Among 9 crystals of the Cu3Au type, which reaches a Fermi velocity of 2.82 ×10⁵ m/s to within 0.05 ×10⁵ m/s? Calculations with VASP 6.6.1 at the r2SCAN level, one crystal at a time, decide it. These calculations use structures relaxed with PBE.

The mean atomic mass is already known for all candidates:

| candidate | mean atomic mass (u) |
|---|---|
| VPt3 | 159 |
| Ni3Pt | 93 |
| Au3Pd | 174 |
| FePd3 | 94 |
| Ni3Pd | 71 |
| FeNi3 | 58 |
| Co3Ag | 71 |
| LiPd3 | 82 |
| FePt3 | 160 |

Among crystals of the Cu3Au type, a higher mean atomic mass has mostly gone with a higher Fermi velocity in earlier results. The choice follows this. Starting with Au3Pd, the Fermi velocity comes out as 8.89 ×10⁵ m/s. Since the value is too high, we pick Ni3Pd with its lower mean atomic mass (71 u) and obtain 2.84 ×10⁵ m/s. This lies close enough to the target of 2.82 ×10⁵ m/s, which makes this crystal the answer.